## Crystals that contain molybdenum screened by formation energy

The aim was to find which of 11 crystals that contain molybdenum had a formation energy of −1.050 eV/atom, within 0.020 eV/atom. The formation energy was calculated with PBE+D3(BJ) in VASP, one candidate at a time. The mean nearest-neighbour distance of each candidate was known from earlier calculations and is listed in the table below.

| candidate | structure | mean nearest-neighbour distance (Å) |
|---|---|---|
| ZrW2MoS8 | P-6m2 | 2.443 |
| W3MoTe3Se4S | Pm | 2.550 |
| NbWMoS6 | Cm | 2.409 |
| HfMoSe4 | P2/m | 2.584 |
| MoTeSe | Cm | 2.594 |
| TaMoSe4 | C2/m | 2.553 |
| W3MoSe2S6 | P3m1 | 2.428 |
| MoTeSe | P6_3mc | 2.596 |
| ReMo3Se4S4 | Pm | 2.440 |
| WMoTe4 | Cm | 2.718 |
| TaMo3S8 | Pmm2 | 2.410 |

Among crystals that contain molybdenum, a larger mean nearest-neighbour distance had mostly gone with a higher formation energy in earlier results, and the candidates were chosen accordingly. Calculation began with W3MoTe3Se4S, whose formation energy came out at −0.434 eV/atom. The result exceeded the target, and NbWMoS6, whose mean nearest-neighbour distance was 2.409 Å, was chosen for its smaller mean nearest-neighbour distance. It gave −1.041 eV/atom. This crystal met the tolerance, and the search stopped after two runs.